Among 13 crystals that contain silicon, a crystal with a minimum direct gap of 5.782 eV, within 0.200 eV, is sought. Calculations with PBE in VASP are carried out for one candidate after another. Relaxation of the crystal structures had been carried out with PBEsol in advance. The following table gives the known mean atomic mass of each candidate.

```
candidate,structure,mean atomic mass (u)
HfSi2GeO8,I-4m2,36.3
Si3Ge2C3,Fmm2,33.2
TiSiN2O,Cm,24.0
HfSi4CN8,Pm,29.6
SiO2,I4/mmm,20.0
Hf2SiGeO8,P3m1,48.8
SiO2,Pna2_1,20.0
FeSi,P2_13,42.0
WSiO5,Pm,41.7
Si2CN4,P2_1/m,17.7
Si3Ge2,C2/m,45.9
ZrSi2GeO8,C2,29.0
SiGeN2O,P2_1,28.9
```

Earlier results for crystals that contain silicon show that those with a higher mean atomic mass mostly have a smaller minimum direct gap. This was used to guide the choice of candidates. First, ZrSi2GeO8 is calculated, giving a minimum direct gap of 4.498 eV. The last value lies below the target. Moving to a lower mean atomic mass, SiO2 (Pna2_1) (20.0 u) is calculated, and 5.749 eV is obtained. The target of 5.782 eV is matched within the tolerance by this crystal, and the search was closed after two runs.